# Cs2AgSbCl6 (Fm-3m): the biaxial strain in the (110) plane required for a prescribed electronic permittivity

The aim was to find the biaxial strain in the (110) plane that brings the electronic permittivity of Cs2AgSbCl6 (Fm-3m) to 4.796, within a tolerance of 0.007, on the basis of PBEsol calculations carried out in VASP. Runs can be carried out only at -1, 0, +1 and +2 %, with no intermediate settings.

The first run, at 0 %, gives 4.845. This is too high, and since a single run does not show which direction to take, a second run was made at +1 %, giving 4.797. The value is within the tolerance, which ends the search.